The aim is to find, among 11 films with (11-20) faces, one with an ionisation energy of 5.745 eV within 0.050 eV. Candidates are calculated one at a time with r2SCAN in the unnamed code.

Values of band gap from prior calculations are available for all candidates:

<table>
<tr><th>candidate</th><th>crystal structure</th><th>film</th><th>band gap (eV)</th></tr>
<tr><td>ZnS(11-20)</td><td>wurtzite</td><td>7.7 Å</td><td>3.255</td></tr>
<tr><td>Mg2ZnCdO4(11-20)</td><td>P3m1</td><td>6.6 Å</td><td>2.190</td></tr>
<tr><td>AlGaSbP(11-20)</td><td>R3m</td><td>8.3 Å</td><td>1.236</td></tr>
<tr><td>BeCdHgSe3(11-20)</td><td>P3m1</td><td>4.1 Å</td><td>2.350</td></tr>
<tr><td>InCuO2(11-20)</td><td>P3m1</td><td>3.5 Å</td><td>1.041</td></tr>
<tr><td>Cd3Hg2Se2S3(11-20)</td><td>R3m</td><td>6.4 Å</td><td>1.524</td></tr>
<tr><td>MgZn4S5(11-20)</td><td>R3m</td><td>5.8 Å</td><td>3.238</td></tr>
<tr><td>GaAlP2(11-20)</td><td>P3m1</td><td>9.6 Å</td><td>2.037</td></tr>
<tr><td>In4AsP3(11-20)</td><td>P3m1</td><td>6.3 Å</td><td>1.495</td></tr>
<tr><td>Al3As2P(11-20)</td><td>P3m1</td><td>6.0 Å</td><td>0.645</td></tr>
<tr><td>Al2O3(11-20)</td><td>R-3</td><td>9.6 Å</td><td>4.485</td></tr>
</table>

Previous calculations on films with (11-20) faces show a tendency for the ionisation energy to be higher when the band gap is larger, and this informs the selection. First, BeCdHgSe3(11-20) is calculated, giving 6.180 eV. The result exceeds the target, so the search turns to a smaller band gap. With Cd3Hg2Se2S3(11-20), whose band gap is 1.524 eV, the value is 5.814 eV. From a straight line through the last two points, a band gap of about 1.368 eV is expected to meet the target. In4AsP3(11-20) comes closest at 1.495 eV and gives 5.626 eV. The search ends here without a match. On the results so far and the rule guiding the search, the sought crystal should have a band gap between 1.495 eV and 1.524 eV, but none of the untried candidates falls in that range. The nearest result was that of Cd3Hg2Se2S3(11-20), at 5.814 eV.